# Screening crystals that contain iridium for a target density

We search 8 crystals that contain iridium for one with a density of 18.64 g/cm³. A deviation of up to 0.40 g/cm³ is accepted. Each candidate is calculated in turn with PBE in SIESTA.

The table below lists the mean atomic mass of each candidate. These values are already known.

```
candidate             mean atomic mass (u)
Mn3IrO (P-4m2)                        74.6
AlNi2Cu2IrMo2 (Pmmm)                  81.9
TaCoNiIr (Pmmm)                      122.7
AgIrWMo (Pmm2)                       145.0
PtIrSiGe (Pm)                        122.0
IrRu2WO8 (P2/m)                       58.8
PtIr (P4/mmm)                        193.7
TiIrO4 (I-4m2)                        50.7
```

For crystals that contain iridium, earlier results link mean atomic mass and density. When the mean atomic mass is higher, the density is mostly higher as well. This guides the search.

IrRu2WO8 is the first candidate. It gives a density of 8.87 g/cm³. Since the result is too low, the next candidate has a higher mean atomic mass. It is AgIrWMo, whose mean atomic mass is 145.0 u. The calculation gives 15.38 g/cm³. The last two results define a straight line. That line reaches the target at a mean atomic mass of about 188.2 u. Of the candidates left, PtIr is nearest (193.7 u). It yields 21.48 g/cm³. The search ends here without a match. The results so far, together with the rule that guided the search, place the wanted mean atomic mass between 145.0 u and 193.7 u. None of the untried candidates has a mean atomic mass in that range. The closest result was that of PtIr, at 21.48 g/cm³.